For CdSnP2 (R3m), we look for the strain along [0001] under uniaxial stress that brings the uniaxial stress to -1.37 GPa, to within 0.10 GPa, using PBEsol calculations in VASP. Runs can be done only at -1.5, -0.75, +0.75 and +1.5 %, and at no other settings.

Run one is at +0.75 % and comes out at 0.66 GPa.
So far the result is too high, and more stretching needs more tensile stress. That points to -1.5 %, and the run there gives -1.33 GPa.
Close enough to -1.37 GPa, so no further runs are needed.